Here the question is which of 10 crystals that contain phosphorus reaches a bulk modulus of 36 GPa within 3 GPa, answered by calculating one candidate at a time with PET-OMAD-S in UPET 0.3.1.

Earlier calculations provide the volume per atom of each candidate, as given in the table below.

| candidate | volume per atom (Å³) |
|---|---|
| Al2B4Sb2AsP3 (Cm) | 16.90 |
| KZnP (P6_3/mmc) | 23.73 |
| Al2GaP2N (Imm2) | 16.71 |
| GaBiSbP (Pmm2) | 26.97 |
| VWPC (R3m) | 11.86 |
| BaNaP (P-62m) | 27.68 |
| Ga4As3P (P-43m) | 22.02 |
| Al2PN (Pmn2_1) | 14.57 |
| Al6SbAs4P (Cm) | 23.38 |
| Sc4Cu2AsPSe4 (C222) | 24.41 |

Earlier results for crystals that contain phosphorus show that those with a larger volume per atom mostly have a lower bulk modulus. This trend guided the choice of candidates.

1. For Al2GaP2N, the first candidate, the result is 100 GPa.
2. Too high. A crystal with a larger volume per atom is chosen, Al6SbAs4P (23.38 Å³), and gives 66 GPa.
3. The value lies above the target. The search therefore moves to GaBiSbP, whose volume per atom of 26.97 Å³ is larger, and obtains 42 GPa.
4. As the value is above the target, BaNaP is chosen next for its larger volume per atom of 27.68 Å³, and it gives 35 GPa.

Thus BaNaP is the crystal sought, with 35 GPa, found in four runs.